## Which of the crystals of space group R3m that contain nitrogen has the desired density?

Here, 9 crystals of space group R3m that contain nitrogen are candidates for a density of 4.94 g/cm³, with a tolerance of 0.20 g/cm³. Their densities are calculated singly with PBEsol, run in Quantum ESPRESSO 7.5, until one fits.

The candidates are listed below together with their mean atomic mass, which is known beforehand.

```
candidate,mean atomic mass (u)
YInN2,58
Zr2HfNb2N5,62
Ca2AuN,73
BaSrNCl,69
Hf3VC2N2,80
Zr3VC2N2,47
CaScAgN2,44
Ti2AlN,34
Ti3VC2N2,31
```

Among crystals of space group R3m that contain nitrogen, previous calculations indicate that a higher mean atomic mass usually goes with a higher density. This trend informs which candidate to examine next. Calculated first, Ti2AlN has a density of 4.41 g/cm³. The last result lies below the target, which points to a crystal with a higher mean atomic mass. CaScAgN2, at 44 u, produces 5.02 g/cm³. That matches the target of 4.94 g/cm³, so this crystal is the one being looked for.